# Finding a crystal with a target ionisation energy among films that contain oxygen

Here the search runs over crystals, not settings: 12 films that contain oxygen, each calculated in turn with HSE06 in VASP, until one has an ionisation energy of 6.2 eV within 0.1 eV.

Earlier calculations give the band gap of each candidate:

| candidate | crystal structure | film | band gap (eV) |
|---|---|---|---|
| In2O3(11-20) | R-3c | 11.0 Å | 2.006 |
| MgSiO3(110) | Cmcm | 10.3 Å | 5.143 |
| CaAl2O4(010) | P2_1/m | 5.7 Å | 5.178 |
| Sr2ZnCu2S2O2(100) | I4/mmm | 7.9 Å | 1.880 |
| LaZnPO(100) | P4/nmm | 12.0 Å | 1.951 |
| NbAlO4(010) | P2_12_12 | 9.9 Å | 3.971 |
| La2MgMnO6(11-20) | R-3 | 11.0 Å | 3.187 |
| ScTaO4(110) | P2/c | 11.0 Å | 4.880 |
| La2O3(10-11) | P-3m1 | 11.8 Å | 1.842 |
| YTaO4(110) | C2/c | 4.7 Å | 5.797 |
| CaO2(010) | C2/c | 8.9 Å | 3.179 |
| LiInSi2O6(001) | C2/c | 7.6 Å | 3.280 |

Earlier results for films that contain oxygen show that those with a larger band gap mostly have a higher ionisation energy. We use this to guide the choice.

The first candidate is NbAlO4(010), with an ionisation energy of 7.6 eV.

This lies above the target. A crystal with a smaller band gap comes next, namely CaO2(010) (3.179 eV), and the result is 4.3 eV.

Fitting a straight line to the last two points suggests a band gap of about 3.635 eV. The candidate closest to that is LiInSi2O6(001) (3.280 eV): 7.1 eV.

Too high. We pick a crystal with a smaller band gap, La2MgMnO6(11-20) (3.187 eV), and get 7.0 eV.

Here the search finds nothing. Going by the results and by the rule that guided the search, the band gap of the wanted crystal should lie between 3.179 eV and 3.187 eV. No untried candidate has a band gap in that range. Of all results, the one for La2MgMnO6(11-20) came closest, at 7.0 eV.